## Volume per atom of AlInP2 (P-4m2) and the strain along [100] under uniaxial stress required for a given value

This entry determines, by calculations with GFN1-xTB in tblite 0.8.0, the strain along [100] under uniaxial stress that brings the volume per atom of AlInP2 (P-4m2) to 23.646 Å³ within 0.020 Å³. Calculations are available at the following settings only: -3.6, -2.4, -1.2 and 0 %.

A first run at 0 % gives 23.751 Å³. The search has so far produced a value that is too high. Because stretching a crystal usually gives it more volume, it proceeds to -1.2 %, where the result is 23.647 Å³. The result meets the target within the tolerance, and the search stops here, after two runs.